Using LDA in CP2K, we go through 11 films with (110) faces one by one, looking for an electron affinity of 4.609 eV within 0.100 eV. The geometries come from an earlier relaxation with PBE. The table below lists the band gap for each candidate, taken from earlier calculations.

| candidate | crystal structure | film | band gap (eV) |
|---|---|---|---|
| ScAl2GaN4(110) | P4mm | 10.7 Å | 0.9 |
| K2NaCl3(110) | I4/mmm | 6.2 Å | 4.6 |
| Sc2AlN3(110) | I4/mmm | 6.6 Å | 0.7 |
| Y2Si2O7(110) | C2/m | 16.3 Å | 4.1 |
| InSb(110) | zinc blende | 9.4 Å | 0.6 |
| InP(110) | – | 8 Å, P at the surface | 1.1 |
| MgZnTe2(110) | Pmc2_1 | 3.9 Å | 2.4 |
| SiGe(110) | zinc blende | 4.0 Å, H-capped | 2.2 |
| Na4H3F(110) | P4/mmm | 12.0 Å | 3.5 |
| In2AsP(110) | – | 8 Å, As at the surface | 1.0 |
| SnSiO4(110) | I4_1/amd | 7.0 Å | 1.5 |

Past results for films with (110) faces point the way: a larger band gap has mostly come with a smaller electron affinity, and the choice follows from that.

To start, we calculate SnSiO4(110) and get 6.788 eV. Being too high, this points towards a larger band gap. The candidate Na4H3F(110), with a band gap of 3.5 eV, gives 1.096 eV. Following a straight line through the two latest results, we aim for a band gap of about 2.3 eV. That points to SiGe(110) (2.2 eV), which gives 2.719 eV. No candidate left to try has a band gap between 1.5 eV and 2.2 eV, which is where the results so far and the search rule place the wanted crystal. The search therefore ends without finding it. For reference, the closest value was 2.719 eV, for SiGe(110).